The target is a volume per atom of 12.1 Å³ for SiGeO4 (C2), with a tolerance of 0.2 Å³. The setting varied is the pressure. Each run uses PET-OMat-S in UPET 0.3.1. Calculations could be carried out at 0, 3, 6 and 12 GPa and at no other settings.

We begin at 6 GPa. The result is 13.5 Å³. The value obtained so far is too high. Since pressure lowers the volume per atom, the search moves to 12 GPa. This run gives 12.2 Å³. The tolerance is met, and the search stops after two runs.